Find, with PET-OMAD-S in UPET, the share of Ga replaced by Al that gives GaSb (zinc blende) a lattice parameter a of 6.132 Å within 0.002 Å. Runs are possible only at 0, 25, 50, 75 and 100 %.

First, at 25 %, the result is 6.122 Å. The value falls short of the target. A second run at 0 %, to find the direction, gives 6.110 Å. The last two runs, joined by a straight line, point to about 46 %. At 50 %, the closest available, the result is 6.133 Å. This is within the tolerance of the target, so the search ends.